### Search over strain along [100] under uniaxial stress for a target volume per atom of AlIn5N6 (Cm)

The aim was to find the strain along [100] under uniaxial stress at which the volume per atom of AlIn5N6 (Cm) reached 14.414 Å³, within 0.006 Å³. Each run was an LDA calculation in SIESTA. Only 0, +0.75, +1.5 and +2.25 % were available as settings for the runs.

At +1.5 %, the first result was 14.488 Å³.
At this point the result was too high. It is known that stretching a crystal usually gives it more volume, so the search moved to 0 %. This gave 14.410 Å³.
The result matched the target of 14.414 Å³ within the tolerance, and no further runs were made.
By interpolation between the runs, the value would be exactly 14.414 Å³ at about +0.077 %.